**Selecting from crystals that contain tin by maximum atomic spin moment**

We look for a crystal with a maximum atomic spin moment of 3.867 μB within 0.100 μB among 9 crystals that contain tin. Each candidate gets its own optB86b-vdW calculation in VASP. All structures were relaxed with PBEsol before these calculations.

Earlier calculations supply the density of states near the Fermi level for all candidates. We list them in the table below.

```
candidate,DOS within 0.2 eV of the Fermi level (states/eV per atom)
MnCu2SnTe4 (I-42m),0.3
MnCu2SnSe4 (I-42m),0.2
Sr2RuSnO6 (I4/m),0.5
MnCoSn (P6_3/mmc),0.8
MnCu2SnS4 (I-42m),0.2
MnCu2SnS4 (I-4),0.1
Fe3Sn (P6_3/mmc),0.6
BaMn2Sn2 (I4/mmm),0.4
VSn2 (P6_222),0.7
```

Earlier results on crystals that contain tin guide the search. In that group, crystals whose density of states near the Fermi level is higher mostly have a smaller maximum atomic spin moment.

A first calculation for Fe3Sn yields 2.193 μB.

Since the value is too low, we choose MnCu2SnTe4, with a lower density of states near the Fermi level of 0.3 states/eV per atom, and obtain 3.892 μB.

That matches the target 3.867 μB within the tolerance, and the search stops at this crystal after two runs.